Searching among crystals that contain silicon for a crystal with a prescribed maximum zone-centre phonon frequency without LO shift

The aim of this numerical experiment is to find, among 13 crystals that contain silicon, one whose maximum zone-centre phonon frequency without LO shift is 496 cm⁻¹ within 20 cm⁻¹. The maximum zone-centre phonon frequency without LO shift is calculated with LDA in GPAW 26.7.0, one candidate at a time.

The table below gives, for each candidate, the mean nearest-neighbour distance obtained in earlier calculations.

```
candidate     structure  mean nearest-neighbour distance (Å)
HfNiSi     half-Heusler                                2.459
MoSiGe             I4mm                                2.600
TaSiC2           P6_3mc                                1.943
NbSiC2           P6_3mc                                1.940
ReSi              P2_13                                2.383
TaBeSi         P6_3/mmc                                2.280
ZrSiS            P4/nmm                                2.567
Si3Sn             P-4m2                                2.417
PdSi2          fluorite                                2.478
SiS2              I-42d                                2.132
HfPtSi     half-Heusler                                2.599
Si5Ge3             Amm2                                2.363
TiTaSi2            Pmmm                                2.562
```

In earlier results for crystals that contain silicon, those with a larger mean nearest-neighbour distance have mostly shown a lower maximum zone-centre phonon frequency without LO shift, and the selection of candidates relies on this.

As the first candidate we take Si3Sn. Its maximum zone-centre phonon frequency without LO shift comes out at 460 cm⁻¹. Since the result lies below the target, we turn to a crystal with a smaller mean nearest-neighbour distance, namely Si5Ge3 at 2.363 Å. It gives 483 cm⁻¹. That agrees with the target of 496 cm⁻¹ closely enough, so this is the crystal in question, and the search stops.